Sought here is a crystal among 14 films that contain lithium with a surface energy of 0.8 J/m², within 0.1 J/m². Values come from SevenNet-0 in SevenNet 0.13.0, one candidate at a time. Listed below is the mean nearest-neighbour distance for each candidate, taken from earlier calculations.

<table>
<tr><th>candidate</th><th>crystal structure</th><th>film</th><th>mean nearest-neighbour distance (Å)</th></tr>
<tr><td>Li2Mg3Au(10-10)</td><td>P-3m1</td><td>12.0 Å</td><td>2.81</td></tr>
<tr><td>LiTaO2(11-20)</td><td>P6_3/mmc</td><td>5.8 Å</td><td>2.01</td></tr>
<tr><td>Li2S(110)</td><td>antifluorite</td><td>16.1 Å</td><td>2.44</td></tr>
<tr><td>Li2GaAu(110)</td><td>F-43m</td><td>8.7 Å</td><td>2.63</td></tr>
<tr><td>LiBiI4(110)</td><td>Imma</td><td>6.3 Å</td><td>2.86</td></tr>
<tr><td>LiCuS(11-20)</td><td>P6_3/mmc</td><td>9.7 Å</td><td>2.30</td></tr>
<tr><td>Li2Te(111)</td><td>antifluorite</td><td>11.3 Å</td><td>2.79</td></tr>
<tr><td>Li2AlGaO4(010)</td><td>C2/m</td><td>5.7 Å</td><td>1.88</td></tr>
<tr><td>Li2ScInO4(100)</td><td>I-4m2</td><td>8.5 Å</td><td>2.10</td></tr>
<tr><td>Li4Mg(100)</td><td>C2/m</td><td>20.5 Å</td><td>2.85</td></tr>
<tr><td>Li2F(11-20)</td><td>CdI2 type</td><td>4.3 Å</td><td>1.89</td></tr>
<tr><td>LiRh2As(110)</td><td>Heusler</td><td>6.2 Å</td><td>2.52</td></tr>
<tr><td>LiYO2(010)</td><td>P2_1/c</td><td>9.1 Å</td><td>1.98</td></tr>
<tr><td>LiNbO3(11-20)</td><td>R3c</td><td>10.3 Å</td><td>1.90</td></tr>
</table>

Among films that contain lithium, earlier results show that a larger mean nearest-neighbour distance mostly goes with a lower surface energy, and the choice follows this.

A first calculation, for Li2Mg3Au(10-10), returns 0.6 J/m². Too low. Turning to a smaller mean nearest-neighbour distance, the next candidate is Li2GaAu(110) (2.63 Å), which gives 0.6 J/m². That is too low, so a crystal with a smaller mean nearest-neighbour distance is next: Li2S(110), whose mean nearest-neighbour distance is 2.44 Å. It gives 0.4 J/m². Against expectation, Li2S(110) lands further from the target. Clearly mean nearest-neighbour distance alone does not decide, and the search continues. Since the result falls short of the target, Li2ScInO4(100) follows, with a smaller mean nearest-neighbour distance of 2.10 Å, and yields 0.7 J/m². That matches the target of 0.8 J/m², so this is the crystal the search was looking for. Total: four runs.